**Adjusting the shear strain between [11-20] and [1-100] until GaP (R-3m) has the wanted band gap**

You want to know what shear strain between [11-20] and [1-100] brings the band gap of GaP (R-3m) to 0.59 eV, give or take 0.02 eV. I find out with PBEsol in VASP. Keep in mind that the setup allows 0, +1.5, +3 and +4.5 % and nothing else.

The first run, at 0 %, gives 0.69 eV. The first run was made at an extreme of the available settings, and the value obtained was too high. Only the settings on one side therefore remain, and +1.5 % is taken next. It gives 0.62 eV. The value moves toward the target without reaching it, so I go on to +3 % and get 0.54 eV. Although 0.59 eV falls between the results for the neighbouring settings +1.5 % and +3 %, neither of them comes within the tolerance, so the search ends without a match. Of the two, +1.5 % comes closest with 0.62 eV, and interpolating linearly between them puts the target near +2.1 %.